I am searching 12 crystals that contain manganese for a maximum atomic spin moment of 3.871 μB, within 0.050 μB, calculating one candidate at a time with WC in SIESTA 5.4.2. I used structures relaxed beforehand with PBE.

The density of states near the Fermi level for every candidate is known from previous runs. Here they are:

```
candidate,structure,DOS within 0.2 eV of the Fermi level (states/eV per atom)
MnNi2Sn,Heusler,0.6
MnFe4Ni2,R-3m,1.4
Mn6GaInC2,P4/mmm,0.8
MnNiTe2,P-3m1,0.5
MnFe2CoNi2,P2/m,0.7
Mn6AlGaC2,P4/mmm,0.8
Mn2AlInCo4,R-3m,0.7
MnSnSe3,R3,0.4
MnGeSn,P4/nmm,0.7
Ta3Mn3Sb2,Pmm2,0.7
Mn2ZnAu,P4/mmm,0.6
MnCo3,P2/m,1.2
```

From what I have seen before for crystals that contain manganese, the maximum atomic spin moment tends to fall as the density of states near the Fermi level rises. I pick candidates on that basis.

Starting with MnCo3, I get a maximum atomic spin moment of 2.948 μB. Below target. Next candidate: Mn6GaInC2, density of states near the Fermi level 0.8 states/eV per atom, which is lower. It gives 2.677 μB. The rule of thumb fails for Mn6GaInC2: the result moved away from the target. There is more to it than the density of states near the Fermi level. To bring the value up I chose MnSnSe3, whose density of states near the Fermi level of 0.4 states/eV per atom is lower. Its result is 4.064 μB. Linear estimate: density of states near the Fermi level about 0.5 states/eV per atom. Nearest remaining: MnNiTe2, 0.5 states/eV per atom. Result: 3.852 μB. Close enough to 3.871 μB. This is the one.